Which of 10 crystals that contain sulfur has a density of 4.318 g/cm³, within 0.100 g/cm³? The density is calculated one candidate at a time with PBE in SIESTA 5.4.2. For each candidate, the mean atomic mass is known in advance. The values are:

| candidate | mean atomic mass (u) |
|---|---|
| Cd2TeS (R3m) | 96.12 |
| ZnAu2GeS4 (I-42m) | 82.52 |
| CdHgS2 (P4/mmm) | 94.28 |
| Hg2TeS (R-3m) | 140.21 |
| RuSiS4 (Cmmm) | 42.90 |
| Ba4SeS3 (Pm-3m) | 90.56 |
| Mg3CdSe2S2 (Cmm2) | 50.92 |
| Zn4SeS3 (Pm) | 54.58 |
| Cd6SeS5 (P3m1) | 76.14 |
| ZrSO (P2_13) | 46.43 |

For crystals that contain sulfur, a higher mean atomic mass mostly goes with a higher density. The choice of candidate follows this.

The search begins with ZnAu2GeS4. The calculated density is 6.214 g/cm³.

To bring the value down, a crystal with a lower mean atomic mass is chosen. This is Mg3CdSe2S2 (50.92 u), which gives 3.261 g/cm³.

The linear estimate for the mean atomic mass is about 62.23 u. Zn4SeS3 comes closest among the remaining candidates, at 54.58 u. Result: 4.357 g/cm³.

That is within the tolerance, so this crystal is the one sought. The search took three runs.